HfSeS (P-3m1): lattice parameter a controlled by pressure

For HfSeS (P-3m1), the pressure is sought at which the lattice parameter a comes to 3.580 Å (within 0.007 Å). The runs use PBE+D3(BJ) in GPAW 26.7.0. Only the settings 0, 2, 4 and 8 GPa are available for runs.

At 8 GPa the first run gives 3.528 Å. The result so far is too low. As pressure usually shortens the lattice parameters, the search moves to 4 GPa, which yields 3.585 Å. This matches the target of 3.580 Å within the tolerance, so the search ends after two runs. Exactly 3.580 Å would lie at about 4.35 GPa, by interpolation between runs.